You wanted to know which of the 10 crystals of space group F-43m has a density of states near the Fermi level of 1.55 states/eV per atom, within 0.05 states/eV per atom. Since the density of states near the Fermi level has to be calculated for one candidate at a time, I ran them one after another with revPBE in GPAW.

Each candidate's mean nearest-neighbour distance was already available from earlier calculations, and the table below lists them.

| candidate | mean nearest-neighbour distance (Å) |
|---|---|
| LiMgPtSn | 2.831 |
| Ni2AgSn | 2.714 |
| Cu2AgSn | 2.801 |
| TiCu2Ag | 2.690 |
| Ni2PdSn | 2.669 |
| Ni2AuSn | 2.725 |
| TiNbCo4 | 2.509 |
| TiNbRh4 | 2.707 |
| InAuPtSn | 2.993 |
| AlCu2Ag | 2.662 |

Earlier results for crystals of space group F-43m show that those with a larger mean nearest-neighbour distance mostly have a lower density of states near the Fermi level, and I used this to guide the choice.

I started with InAuPtSn, whose density of states near the Fermi level came out at 0.52 states/eV per atom. To bring the value up, the next candidate needed a smaller mean nearest-neighbour distance, so I took TiNbRh4 (2.707 Å), which gave 1.55 states/eV per atom. That makes this crystal the one being looked for, and the search stops here.